Using biaxial strain in the (001) plane to steer BaClF (P4/nmm) toward a chosen band gap

At which biaxial strain in the (001) plane does the band gap of BaClF (P4/nmm) reach 6.902 eV, within 0.005 eV? We answer this with HSE06@PBE calculations in GPAW. These calculations start from structures that had already been relaxed with PBE. Only the settings 0, +0.8, +1.6 and +2.4 % are available, so the search is limited to these values.

At 0 %, the first result is 6.868 eV. The value from the first run, made at the extreme setting, is too low. With only one direction left, we take +1.6 % next. The result is 6.938 eV. The linear estimate from the last two runs puts the target near +0.78 %. We run at +0.8 %, the closest setting available, and get 6.903 eV. That is within the tolerance, and the search ends after three runs.